# Finding the share of Zr replaced by Hf that gives ZrNbN2 (P-6m2) a target density

The search looks for the share of Zr replaced by Hf that brings the density of ZrNbN2 (P-6m2) to 11.5 g/cm³ within 0.2 g/cm³, using PBEsol calculations in VASP 6.6.1. Each run must use one of the following settings: 0, 25, 50, 75 and 100 %.

A first run at 50 % yields 9.7 g/cm³.

The result lies below the target, and a single run gives no direction. The run at 100 % gives 11.5 g/cm³.

That is close enough to 11.5 g/cm³, and no further runs are made.